We want to know at which pressure the mean nearest-neighbour distance of Rb2S (antifluorite) reaches 3.2348 Å, within 0.0070 Å. We answer this with PBE+D3(BJ) calculations in Quantum ESPRESSO 7.5. Runs are available at 0, 1, 2 and 3 GPa and at no other settings.

A first calculation at 0 GPa returns 3.3368 Å. The value obtained so far is too high. Since pressure usually brings the atoms closer together, the next run uses 2 GPa, which gives 3.2352 Å. The result is close enough to the target of 3.2348 Å, and no further runs are needed.